Calculations with PBEsol in VASP 6.6.1 were used to find at which share of As replaced by Sb the bulk modulus of Al5As4P (Imm2) came to 70.05 GPa, within 0.80 GPa. The calculations could be set up only at the following settings: 0, 25, 50, 75 and 100 %.

A first run was made at 75 %, giving 62.02 GPa. The result lay below the target, and a second point was needed to find the direction. At 25 % the value was 70.10 GPa. That value was close enough to 70.05 GPa, and the search stopped there, having taken two runs.